**Adjusting the strain along [100] under uniaxial stress to set the transverse strain of Li2ZnCdP2 (P-4m2)**

We sought the strain along [100] under uniaxial stress at which the transverse strain of Li2ZnCdP2 (P-4m2) reaches 0.45 %, within 0.04 %, using PBE calculations in GPAW 26.7.0. Runs can be carried out only at -2, -1, +1 and +2 %, with no intermediate settings.

Starting at +2 %, we obtain −0.39 %. With the current value too low, the choice of the next setting follows from the fact that a crystal that is stretched in one direction usually shrinks across it. Accordingly, +1 % is calculated next and yields −0.20 %.

The linear estimate based on the last two runs is about −2.4 %, and the closest setting that can be used, −2 %, gives 0.42 %. With this result inside the tolerance, the search stops, having taken three runs in total.